Calculations with PET-OMat-S in UPET were used to find the pressure that brought the mean nearest-neighbour distance of Ti2AlC (P6_3/mmc) to 2.2534 Å, within 0.0030 Å. Runs were possible only at 0, 3, 6, 9 and 12 GPa.

First run at 0 GPa: 2.3057 Å. So far the result was too high. It is known that pressure usually brings the atoms closer together. On that basis 3 GPa was chosen next. It gave 2.2912 Å.

From a straight line through the last two points, the target lay at about 10.8 GPa. At 12 GPa, the nearest available setting, the result was 2.2536 Å. The search ended here, since the result was inside the tolerance. Total: three runs.